The question is which of 12 films that contain lanthanum has a density of states near the Fermi level of 0.467 states/eV per atom, within 0.050 states/eV per atom. The density of states near the Fermi level is calculated with PBEsol in the unnamed code, for one candidate at a time. The table below lists the mean nearest-neighbour distance of each candidate. These values come from earlier calculations.

| candidate | crystal structure | film | mean nearest-neighbour distance (Å) |
|---|---|---|---|
| La3Sc(100) | Imm2 | 7.2 Å | 3.3394 |
| AcLaSc2(111) | – | 9 Å, Sc at the surface | 3.3779 |
| LaCoSi(100) | P4/nmm | 10.0 Å | 2.4498 |
| LaNiBP(100) | P4/nmm | 10.1 Å | 2.1495 |
| La3InCu6Au2(110) | – | 7 Å, Au at the surface | 2.7330 |
| LaYMn2As2(100) | – | 8 Å, Y at the surface | 2.5023 |
| LaSi2(100) | I4_1/amd | 6.4 Å | 2.5837 |
| LaNiBN(001) | P4/nmm | 14.7 Å | 1.8947 |
| LaY(001) | – | 10 Å, La at the surface | 3.5168 |
| LaMg2Zn2(100) | I4/mmm | 4.3 Å | 2.7091 |
| La2Lu3(0001) | – | 13 Å, La at the surface | 3.3809 |
| LaSi(010) | Pnma | 7.9 Å | 2.7428 |

The choice is guided by earlier results. For films that contain lanthanum, those with a larger mean nearest-neighbour distance mostly show a higher density of states near the Fermi level.

1. La2Lu3(0001) is the first candidate. Its density of states near the Fermi level is 1.796 states/eV per atom.
2. Since this is too high, LaNiBP(100) is chosen next. Its mean nearest-neighbour distance, 2.1495 Å, is smaller. It gives 0.434 states/eV per atom.

This crystal fits. Two runs were made in all.